### On the choice of strain along [001] under uniaxial stress for a specified minimum direct gap in AlGa4InN6 (Cmmm)

The question is at which strain along [001] under uniaxial stress the minimum direct gap of AlGa4InN6 (Cmmm) reaches 2.664 eV, within 0.010 eV. It is answered by calculations with G0W0@r2SCAN in VASP 6.6.1. The geometries on which these values rest were obtained by relaxation with HSE06. At settings other than -1.6, -0.8, 0, +0.8 and +1.6 %, no runs could be done.

The calculation at 0 % serves as a starting point and gives 2.527 eV. This value is too low. Since a single run does not indicate in which direction to proceed, a second run is made at +0.8 %. It gives 2.593 eV. A linear estimate from the last two results places the target near +1.66 %. The run is made at +1.6 %, the closest available setting, and yields 2.658 eV. The result therefore agrees with the target of 2.664 eV within the tolerance, and no further run is needed.

All runs of this section are collected in the following table in chronological order.

```
strain (%)  minimum direct gap (eV)
0                             2.527
0.8                           2.593
1.6                           2.658
```